**Pressure as a control parameter for the volume per atom of CdS (zinc blende)**

The pressure at which the volume per atom of CdS (zinc blende) equals 22.0 Å³ within 0.1 Å³ is sought. Calculations are carried out with LDA in GPAW. Runs are restricted to the settings 0, 2, 4, 6 and 8 GPa.

Starting at 0 GPa, the first result is 23.7 Å³.

Because pressure lowers the volume per atom and the current value is too high, 4 GPa is chosen for the next run. It yields 22.6 Å³.

From a linear estimate based on the last two results, the target is expected near 6.2 GPa. The closest setting that can be used is 6 GPa, where 22.1 Å³ is obtained.

The target is thereby met within the tolerance, so no further runs are made.

All runs described above are listed in the table below in the order in which they were carried out.

```
pressure (GPa)  volume per atom (Å³)
0                               23.7
4                               22.6
6                               22.1
```